The density of Mg3GaInO6 (R3m) as a function of strain along [0001] under uniaxial stress

For Mg3GaInO6 (R3m), we need the strain along [0001] under uniaxial stress at which its density comes to 4.574 g/cm³ within 0.004 g/cm³. We find it with PBEsol runs in VASP. We can run at -4.5, -3, -1.5 and 0 % only.

At 0 %, the first result is 4.520 g/cm³.
Next comes -3 %, chosen because stretching a crystal usually lowers its density and the value so far is too low. This run gives 4.575 g/cm³.
The target of 4.574 g/cm³ is thus met within the tolerance after two runs.
An interpolation between runs gives about -2.95 % for exactly 4.574 g/cm³.